**Finding the share of Zr replaced by Ta that gives ZrC (rock salt) the wanted density**

Our question is this: which share of Zr replaced by Ta brings the density of ZrC (rock salt) to 10.66 g/cm³, to within 0.40 g/cm³? To find out, we run calculations with PET-OMAD-S in UPET. One practical point before we go on: calculations can be done only at 0, 25, 50, 75 and 100 %.

For a start, we try 25 %, which gives 8.57 g/cm³.
This value is below the target. With only one run, we cannot yet tell which direction helps, so we try 50 % next and get 10.51 g/cm³.
Good, that lies within the tolerance of the target value. The search ends here.